Biaxial strain in the (001) plane required for a target mean nearest-neighbour distance in SiGe5N8 (I-4)

We want to find the biaxial strain in the (001) plane that brings the mean nearest-neighbour distance of SiGe5N8 (I-4) to 1.7979 Å, within 0.0009 Å. The mean nearest-neighbour distance is calculated with PET-MAD-S 1.6, using UPET. Calculations can be run only at the following settings: -2.4, -1.2, 0, +1.2 and +2.4 %.

Starting at 0 %, the calculation gives 1.8020 Å. So far the result is too high. It is known that stretching a crystal usually moves its atoms apart, and this points to -2.4 % as the next setting. That run gives 1.7925 Å. The straight line through the last two points crosses the target at about -1.0 %. Running at -1.2 %, the closest available setting, gives 1.7974 Å. That is within the accepted range of the target, so the search finishes here.